### Finding the thickness of a film with (100) faces that gives ZrHfN (Cmmm) a chosen mean nearest-neighbour distance

At which thickness of a film with (100) faces does the mean nearest-neighbour distance of ZrHfN (Cmmm) reach 2.212 Å, within 0.001 Å? Calculations with r2SCAN in the unnamed code answer this. Calculations are available only at the following settings: 3.7, 7.5, 11.2 and 15 Å.

The first run, at 15 Å, gives 2.222 Å. Since the first run already sat at one end of the range of settings and its value was too high, the remaining candidates all lie on one side of it. Of these, 7.5 Å comes next, and it gives 2.212 Å. With 2.212 Å at 7.5 Å, the target of 2.212 Å is reached, after two runs in all.